**The density of states near the Fermi level of films that contain barium: selecting a candidate with a desired value**

The aim here is to identify, among 11 films that contain barium, a crystal whose density of states near the Fermi level equals 0.738 states/eV per atom within 0.020 states/eV per atom. Candidates are calculated one after another with PBEsol in VASP.

The candidates, together with their mean nearest-neighbour distances from earlier calculations, are listed below.

| candidate | crystal structure | film | mean nearest-neighbour distance (Å) |
|---|---|---|---|
| BaLu2Zr(11-20) | P-6m2 | 6.9 Å | 3.1988 |
| BaSrCd2(110) | – | 11 Å, Ba at the surface | 3.3913 |
| Ba4NaMg7(10-10) | – | 11 Å, Na at the surface | 3.3195 |
| BaSr2Si3(100) | – | 7 Å, Sr at the surface | 2.8446 |
| Ba2BiSb2(001) | Immm | 5.0 Å | 3.3061 |
| Ba2Bi(100) | I4/mmm | 7.8 Å | 3.5342 |
| BaCu2BiAs(101) | – | 8 Å, Bi at the surface | 2.6171 |
| Ba2Si3Ge(010) | Imm2 | 4.7 Å | 2.6548 |
| BaAg2As2(100) | I4/mmm | 9.0 Å | 2.7229 |
| BaNi2AsP(100) | I4mm | 7.9 Å | 2.4137 |
| BaCa2Si3(100) | – | 7 Å, Ca at the surface | 2.7870 |

For films that contain barium, earlier results suggest that a larger mean nearest-neighbour distance usually accompanies a higher density of states near the Fermi level, and the candidates are chosen with this in mind.

The first candidate is BaCu2BiAs(101), for which the density of states near the Fermi level comes out as 0.519 states/eV per atom. To raise the result, the search moves to a larger mean nearest-neighbour distance, selecting BaCa2Si3(100) (2.7870 Å). The value obtained is 0.639 states/eV per atom. On a linear estimate, the target should be met at a mean nearest-neighbour distance near 2.9272 Å. BaSr2Si3(100), with a mean nearest-neighbour distance of 2.8446 Å, is the nearest of the remaining crystals and gives 0.748 states/eV per atom. The result matches the target of 0.738 states/eV per atom, so this crystal is the one sought.